Tuning the volume per atom of HfTa2Nb2C5 (Imm2) through the biaxial strain in the (001) plane

The question was which biaxial strain in the (001) plane brings the volume per atom of HfTa2Nb2C5 (Imm2) to 11.958 Å³, give or take 0.020 Å³. I answered it with PBE runs in GPAW. The calculations can only be done at 0, +1, +2 and +3 %, so those are the values to pick from.

The first run, at 0 %, gave 11.464 Å³. The value is too low. From physics, stretching a crystal usually gives it more volume. So the next run uses +2 %. The result is 11.795 Å³. A straight line through the two latest results hits the target near +3.0 %. The nearest setting is +3 %, and there the result was 11.960 Å³. This lies within the tolerance of the target. The search took three runs.